The question was which of 12 crystals that contain zirconium had an effective electron mass of 0.66 mₑ, within 0.10 mₑ. The effective electron mass was calculated for one candidate at a time with PBEsol in CP2K.

Earlier calculations had given the minimum direct gap for each candidate, listed in the table below.

```
candidate,minimum direct gap (eV)
Ba2ZrHfO6 (Fm-3m),3.231
Zr3HfO8 (I-42m),4.116
ZrHfO4 (I-4m2),4.250
Sr2ZrTiO6 (Pmm2),2.854
ZrHf2TiO8 (C222),2.982
ZrHf3O8 (Cm),4.973
ZrHf2TiO8 (Pm),3.055
NaLaZr2O6 (P4/mmm),3.230
ZrHfPb2O6 (P4mm),2.478
ZrSiO4 (Fmmm),4.244
Zr2HfGeO8 (Amm2),2.523
Zr3GeO8 (P-4m2),1.049
```

For crystals that contain zirconium, earlier results indicated that the effective electron mass was mostly larger where the minimum direct gap was larger. This rule guided the search.

The calculation for ZrHf2TiO8 (C222), the starting candidate, gave 0.84 mₑ. A candidate with a smaller minimum direct gap was needed because the result was too high. Sr2ZrTiO6, with 2.854 eV, gave 0.77 mₑ. To bring the value down, Zr2HfGeO8 was calculated next, its minimum direct gap being 2.523 eV and thus smaller. The result was 0.59 mₑ. As this crystal met the target of 0.66 mₑ, it was taken as the result of the search.